For Zn4SeS3 (P3m1), we look for the biaxial strain in the (0001) plane that gives a volume per atom of 20.145 Å³ within 0.030 Å³. The volume per atom is calculated with PBEsol, using GPAW 26.7.0. Runs can be done at 0, +0.5, +1 and +1.5 %, and at no other setting.

Run 1 is at 0 % and gives 19.953 Å³.

At this point the result is too low. It is known that stretching a crystal usually gives it more volume. Applying this, the next setting is +0.5 %, and the run gives 20.090 Å³.

Continuing in the same direction, we run at +1 %. The result is 20.226 Å³.

Here the search stops without success. The closest result is 20.090 Å³, from +0.5 %. It is one of two neighbouring settings, +0.5 % and +1 %, whose results lie on either side of the target of 20.145 Å³. Neither is within the tolerance. A straight line between these two results meets the target at about +0.70 %.